I looked for the share of As replaced by P that gives ThAsTe (P4/nmm) a lattice parameter a of 4.3179 Å, allowing 0.0030 Å either way. The calculations use r2SCAN+SOC in the unnamed code. The available runs cover 0, 25, 50, 75 and 100 % and nothing in between.

Starting at 100 %, I obtain 4.2752 Å. My first run used a setting at one end of the available range, and the value came out too low. That left only the settings on one side. I ran 75 % next, and it gave 4.2930 Å. By a linear estimate from the last two runs, the target lies near 40 %. I run the closest available setting, 50 %, and get 4.3018 Å.

The linear estimate from the last two points is 4 %. I take 0 % as the nearest available setting. It gives 4.3291 Å. Drawing a straight line through the last two results puts the target at about 21 %. At 25 %, the nearest setting I can use, the result is 4.3178 Å. That is within the tolerance, so I ended the search here after five runs.